Selection by longitudinal speed of sound from crystals with the half-Heusler structure

This section searches 14 crystals with the half-Heusler structure for a longitudinal speed of sound of 4.21 km/s ± 0.09 km/s. Calculations use PBE in CP2K 2026.2, one candidate at a time. Table: volume per atom per candidate, from earlier calculations.

| candidate | volume per atom (Å³) |
|---|---|
| TiCoSb | 17.2 |
| ZrCoAs | 16.7 |
| AlGaAu | 18.9 |
| YPtSb | 24.3 |
| TiFeTe | 17.2 |
| LaPtBi | 28.6 |
| CuPtSb | 19.7 |
| MgCuSb | 21.0 |
| HfNiSi | 16.1 |
| LuPtBi | 25.1 |
| MnPtSb | 20.6 |
| TiNiSn | 17.8 |
| HfPtSi | 18.8 |
| TaFeSb | 17.7 |

For crystals with the half-Heusler structure, earlier results indicate that the longitudinal speed of sound is mostly lower where the volume per atom is larger. Candidates are selected accordingly.

Candidate 1: TiFeTe, result 5.68 km/s. Too high. Next candidate with a larger volume per atom: YPtSb (24.3 Å³), result 4.21 km/s. This crystal is the one that was looked for.